# Searching crystals that contain zinc for one with the wanted density

Here is how I searched 12 crystals that contain zinc for a density of 4.929 g/cm³, to within 0.200 g/cm³. Each candidate was calculated separately with PBEsol in VASP 6.6.1. I already had the mean atomic mass for all of them:

```
candidate            mean atomic mass (u)
MgZnCd2Se4 (Imm2)                    78.8
ZrZnCu2Se4 (I-42m)                   74.9
K3ZnH5 (I4/mcm)                      20.9
ZnGaInSe4 (I-4)                      80.8
HfZnN2 (R-3m)                        68.0
Ca2Zn2SO3 (Pmm2)                     36.4
ZnCd2HgS4 (P-4m2)                    77.4
ZnHg2TeSe2 (Immm)                   125.4
ZnSnPbCl6 (P312)                     67.1
Zn6Cd2SeS7 (Cm)                      57.5
Ca6Ti2ZnCoO12 (R32)                  29.7
ZnSnAsP (P3m1)                       72.5
```

I chose with one rule in mind: for crystals that contain zinc, earlier results show the mean atomic mass and the density mostly rise together, so a higher mean atomic mass points to a higher density.

I started with K3ZnH5, whose density came out at 2.066 g/cm³. Too low. Next I took Zn6Cd2SeS7, whose mean atomic mass is higher (57.5 u), and got 4.561 g/cm³. A linear estimate from the two latest results gives a mean atomic mass near 62.9 u. I picked ZnSnPbCl6, whose mean atomic mass of 67.1 u is closest, and found 4.287 g/cm³. ZnSnPbCl6 went the wrong way, contrary to what I expected from its mean atomic mass. So mean atomic mass is only part of the picture, and I continued. As the last result was too low, the search moved to a higher mean atomic mass and took ZrZnCu2Se4 (74.9 u), giving 5.518 g/cm³. Following a straight line through the last two results, the target lies at a mean atomic mass of about 71.2 u. The nearest crystal left is ZnSnAsP (72.5 u), and its result was 5.098 g/cm³. That makes this the crystal I was after, matching 4.929 g/cm³ closely enough.